At which biaxial strain in the (110) plane does ZnSe (zinc blende) have a mean nearest-neighbour distance of 2.4620 Å, within 0.0010 Å? To find out, we run PET-MAD-S 1.6 calculations in UPET at several settings. Here the available settings are 0, +1, +2 and +3 %, and results exist for no others.

A first calculation at 0 % yields 2.4532 Å.
The result up to now is too low. It is known that stretching a crystal usually moves its atoms apart, so the setting should be changed in that sense, and we therefore try +2 %, obtaining 2.4654 Å.
A linear estimate based on the last two runs gives about +1.4 %. The nearest possible setting, +1 %, yields 2.4592 Å.
The target of 2.4620 Å lies between the results for +1 % and +2 %, which are neighbouring settings, yet neither result is within the tolerance. The closer of the two is +1 %, with 2.4592 Å, and a straight line between the two results reaches the target at about +1.5 %.